Here the goal is a longitudinal speed of sound of 6.0 km/s, to within 0.2 km/s, among 15 crystals that contain indium. I did the calculations one by one with PBEsol in the unnamed plane-wave code.

From earlier calculations I already had the mean nearest-neighbour distance of each candidate:

| candidate | mean nearest-neighbour distance (Å) |
|---|---|
| Ga3In5Sb8 (I-4m2) | 2.7147 |
| YSc2In2N5 (P1) | 2.2507 |
| GaIn2AsP2 (Cm) | 2.4790 |
| AlGaIn2O6 (P-6m2) | 1.9629 |
| In2TeS (Pmn2_1) | 2.6272 |
| GaIn3As2N2 (P-4m2) | 2.2690 |
| ZnIn2O4 (spinel) | 2.0655 |
| In2Te5 (I4/m) | 2.8544 |
| Zr2InC (P6_3/mmc) | 2.5004 |
| Lu3InN4 (I4/mmm) | 2.3300 |
| GaIn3Sb4 (Pmm2) | 2.7387 |
| In2Ni3Sn (P-6m2) | 2.6029 |
| Y3InN4 (I4/mmm) | 2.3874 |
| Al2In4AsP5 (Pmm2) | 2.4710 |
| Sc2AlIn3N6 (Cm) | 2.0160 |

Earlier results for crystals that contain indium suggest that the longitudinal speed of sound is mostly lower when the mean nearest-neighbour distance is larger. That guided my choice.

First I calculated AlGaIn2O6 and got 7.0 km/s.

With the value too high, the next candidate is ZnIn2O4, with a larger mean nearest-neighbour distance (2.0655 Å). It yields 5.9 km/s.

This crystal is the one I was searching for.